The maximum zone-centre phonon frequency without LO shift of crystals that contain ruthenium: a targeted search

Aim of this experiment: find, among 9 crystals that contain ruthenium, one with a maximum zone-centre phonon frequency without LO shift of 382.47 cm⁻¹ (tolerance 20.00 cm⁻¹). Method: PBEsol in CP2K 2026.2, one candidate after the other.

Earlier calculations already give the volume per atom for every candidate. These values are collected in the following table.

| candidate | structure | volume per atom (Å³) |
|---|---|---|
| Co3RuSi8 | Cmmm | 13.168 |
| NbRu2Mo | P4/mmm | 14.958 |
| RuGe | CsCl type | 13.799 |
| Al2RhRu | P4/mmm | 13.286 |
| TaRu | CsCl type | 15.460 |
| RuWN2 | P3m1 | 11.167 |
| NbCoIrRu | Pmmm | 13.656 |
| RuMo2N3 | P-6m2 | 9.974 |
| CoRuSi2 | P4/mmm | 11.483 |

To guide the choice, we rely on a trend seen in earlier results for crystals that contain ruthenium: where the volume per atom is larger, the maximum zone-centre phonon frequency without LO shift is mostly lower. Run 1: RuWN2, which gives 734.93 cm⁻¹. Too high. The next candidate should have a larger volume per atom, so we take RuGe, whose volume per atom is 13.799 Å³. Result: 164.68 cm⁻¹. Linear estimate from the last two points: a volume per atom of about 12.794 Å³. The closest remaining candidate is Co3RuSi8, at 13.168 Å³, and it yields 383.30 cm⁻¹. This value matches the target of 382.47 cm⁻¹, so the crystal is the one sought, and we stop here.